At which share of Si replaced by Sn does the mean nearest-neighbour distance of VCoSi (half-Heusler) come to 2.4421 Å, within 0.0080 Å? We answered this with PBE calculations in Quantum ESPRESSO. Only 0, 25, 50, 75 and 100 % are available as settings for the runs.

At 25 %, the result is 2.3621 Å. The value falls short of the target. A second run at 75 % gives 2.4380 Å. This lies within the tolerance, which ends the search after two runs.